One candidate at a time, PBEsol calculations in Quantum ESPRESSO 7.5 are used to find which of 11 crystals of three elements reaches an effective electron mass of 1.33 mₑ, to within 0.01 mₑ. The table below lists the minimum direct gap for each candidate, as obtained in earlier calculations.

| candidate | structure | minimum direct gap (eV) |
|---|---|---|
| YOF | R-3m | 4.962 |
| BaCu2O2 | I4_1/amd | 1.265 |
| Ba6GeO8 | Fm-3m | 0.888 |
| LaTeF | P4/nmm | 0.414 |
| LaAuO2 | Pnnm | 2.153 |
| CdPbTe2 | R3m | 1.306 |
| RbAgI2 | P-3m1 | 2.201 |
| Cs2SnCl6 | Fm-3m | 2.590 |
| Y2Ga3N5 | I4/mmm | 0.403 |
| LiGaTe2 | I-42d | 1.737 |
| GaB2P3 | I-4m2 | 0.374 |

The selection was guided by earlier results for crystals of three elements, according to which those with a larger minimum direct gap mostly have a larger effective electron mass.

The search begins with LiGaTe2, which gives 0.49 mₑ.

The value falls short of the target. A larger minimum direct gap is chosen, that of YOF (4.962 eV), giving 1.33 mₑ.

This crystal is the one sought, and the search ends here.